The aim here is to find the share of In replaced by Al that gives GaIn4Sb3As2 (Cm) a mean nearest-neighbour distance of 2.6146 Å, within 0.0060 Å. All runs use PET-MAD-S 1.6, in UPET 0.3.1. The available runs are limited to 0, 37.5, 50, 87.5 and 100 %.

At 87.5 %, the first run gives 2.5710 Å. This is too low. One run does not show which way to go. So a second run is made at 50 %. It gives 2.5989 Å.

A straight line through the last two runs reaches the target at about 29 %. The nearest setting available is 37.5 %. It gives 2.6179 Å. This lies close enough to the target of 2.6146 Å. The search stops after three runs.

All runs described above are collected in the following table. They appear in the order of calculation.

| share replaced (%) | mean nearest-neighbour distance (Å) |
|---|---|
| 87.5 | 2.5710 |
| 50 | 2.5989 |
| 37.5 | 2.6179 |